## Finding a maximum zone-centre phonon frequency without LO shift match among crystals that contain ruthenium

Goal: among 9 crystals that contain ruthenium, find one with a maximum zone-centre phonon frequency without LO shift of 334 cm⁻¹, within 9 cm⁻¹. Maximum zone-centre phonon frequency without LO shift is calculated one candidate at a time with PBEsol in the unnamed plane-wave code.

For each candidate, mean nearest-neighbour distance is already known from earlier calculations:

```json
[
  {"candidate": "Al3NiIrRu", "structure": "P3m1", "mean nearest-neighbour distance (Å)": 2.521},
  {"candidate": "Ti3Ru2", "structure": "I4/mmm", "mean nearest-neighbour distance (Å)": 2.625},
  {"candidate": "CoRuSi4", "structure": "C2/m", "mean nearest-neighbour distance (Å)": 2.296},
  {"candidate": "VRuGe2", "structure": "Heusler", "mean nearest-neighbour distance (Å)": 2.626},
  {"candidate": "RuMo", "structure": "Pmma", "mean nearest-neighbour distance (Å)": 2.670},
  {"candidate": "RhRu3", "structure": "Cu3Au type", "mean nearest-neighbour distance (Å)": 2.665},
  {"candidate": "Rh2Ru5", "structure": "C2/m", "mean nearest-neighbour distance (Å)": 2.643},
  {"candidate": "Ru4Si3Pb", "structure": "R3", "mean nearest-neighbour distance (Å)": 2.442},
  {"candidate": "RuMo", "structure": "R-3m", "mean nearest-neighbour distance (Å)": 2.728}
]
```

Guide for the selection: in earlier results for crystals that contain ruthenium, mean nearest-neighbour distances and maximum zone-centre phonon frequencies without LO shift mostly move in opposite directions. First candidate: RhRu3. Maximum zone-centre phonon frequency without LO shift: 181 cm⁻¹. The result is below target, so Ru4Si3Pb, with a smaller mean nearest-neighbour distance of 2.442 Å, is next. It gives 405 cm⁻¹. The last two points, joined by a straight line, reach the target at mean nearest-neighbour distance ≈ 2.513 Å. Next Al3NiIrRu (2.521 Å): 352 cm⁻¹. This is too high, so a crystal with a larger mean nearest-neighbour distance comes next: Ti3Ru2, whose mean nearest-neighbour distance is 2.625 Å. It gives 331 cm⁻¹. This crystal meets the target within tolerance. The search stops here.